The volume per atom of Al2SbP (R3m) as a function of pressure

At which pressure does the volume per atom of Al2SbP (R3m) reach 24.45 Å³, within 0.04 Å³? I answer this question with calculations using PBE+D3 in CP2K. The available data are limited to the settings 0, 0.5, 1 and 2 GPa.

The first run, at 0 GPa, gives 24.81 Å³. It is known that pressure lowers the volume per atom. With the current value too high, this points me towards 0.5 GPa, where the result is 24.62 Å³. The straight line through the previous two results meets the target near 0.95 GPa. I chose 1 GPa as the closest setting and obtained 24.43 Å³. That is close enough to 24.45 Å³, and the search is complete.